We want to find the strain along [100] under uniaxial stress at which La2MnSnO6 (C2/m) attains a uniaxial stress of -1.4 GPa, to within 0.3 GPa. This is done with a series of calculations using PBEsol in VASP. The calculations, however, can only be carried out at -2, -1, +1 and +2 %, and at no other settings.

Starting at +1 %, we obtain 1.4 GPa.
The result up to this point is too high. It is known that more stretching needs more tensile stress, so the setting has to be shifted accordingly, and with -2 % the calculation gives -2.9 GPa.
A linear estimate from the last two runs places the target at roughly -1.0 %, so the next run is at the nearest available setting, -1 %. It gives -1.4 GPa.
With this result inside the tolerance, the search stops, having taken three runs in total.